### Which of the crystals of space group Pm reaches the wanted volume per atom

Which of 14 crystals of space group Pm has a volume per atom of 8.370 Å³, within 0.600 Å³? The candidates were calculated one at a time with MACE-MPA-0 in MACE 0.3.16 to answer this.

Known values of the mean atomic mass for all candidates are collected in the following table.

| candidate | mean atomic mass (u) |
|---|---|
| CdSiH2O4 | 25.8 |
| Cr3WO8 | 39.0 |
| NiPtRu2Si3Ge | 76.6 |
| Hf3NiSi4 | 88.3 |
| Ti8Si5Ge3 | 46.3 |
| Co6Ni2SiGe3 | 59.7 |
| Ge2TeS | 76.2 |
| NiPdIr2Si4 | 82.7 |
| Al2Ga2Sb3N | 71.6 |
| WSiO5 | 41.7 |
| HfCo3Si4 | 58.5 |
| Zr4Ni4Si3Ge | 63.0 |
| BaSrGa2As2 | 85.7 |
| Mg2Zn2Te3Se | 80.1 |

Among crystals of space group Pm, a higher mean atomic mass has mostly gone along with a larger volume per atom in earlier results, which served as a guide in this search.

Starting with BaSrGa2As2, the calculation yields 27.549 Å³. To bring the value down, the search moves to a lower mean atomic mass and takes Cr3WO8 (39.0 u), which gives 11.478 Å³. A straight line through the last two results puts the target at a mean atomic mass of about 30.0 u. Of the candidates left, CdSiH2O4 comes nearest, at 25.8 u, and it gives 8.617 Å³. This is the crystal the search was looking for, so no further candidates were examined.